### Locating the pressure at which Ga2PN (P-3m1) reaches a set volume per atom

For Ga2PN (P-3m1), which pressure brings the volume per atom to 16.970 Å³, within 0.090 Å³? Each trial is an rVV10 calculation in the unnamed plane-wave code. The available settings are 0, 1.5, 3 and 4.5 GPa. There are no runs at any other setting.

At 0 GPa, the result is 18.234 Å³. Current value: too high. The physics says that pressure lowers the volume per atom, so the next setting is 3 GPa, and it yields 16.953 Å³. That meets the target of 16.970 Å³ within the tolerance, which ends the search.